Selecting a crystal with a target minimum optical phonon frequency from crystals of two elements

From 11 crystals of two elements, a crystal with a minimum optical phonon frequency of 33 cm⁻¹, within 8 cm⁻¹, was sought. Each candidate was calculated individually with r2SCAN+rVV10 in the unnamed plane-wave code. The table below gives the volume per atom for each candidate, as obtained in previous calculations.

```
candidate   structure  volume per atom (Å³)
WTe2              R3m                25.904
Sc2Se3           Pnma                20.976
WSe2         P6_3/mmc                20.667
NbTe2             R3m                27.116
Li3Pd      Cu3Au type                14.370
CoCl2       CdI2 type                20.450
TaS2        CdI2 type                19.521
HfSe2        P6_3/mmc                25.306
Se2C           rutile                30.420
NiO2            P-3m1                 9.613
PbS            P4/nmm                25.864
```

Earlier results for crystals of two elements showed that those with a larger volume per atom mostly had a lower minimum optical phonon frequency. This guided the choice of candidates.

The first candidate was TaS2, for which the minimum optical phonon frequency came out as 222 cm⁻¹. The result was too high, so a crystal with a larger volume per atom was chosen next: NbTe2, with a volume per atom of 27.116 Å³. It gave 100 cm⁻¹. The next candidate, Se2C, was chosen for its larger volume per atom of 30.420 Å³, because the previous value was too high. It gave 34 cm⁻¹. This crystal was therefore the one sought, and the search ended.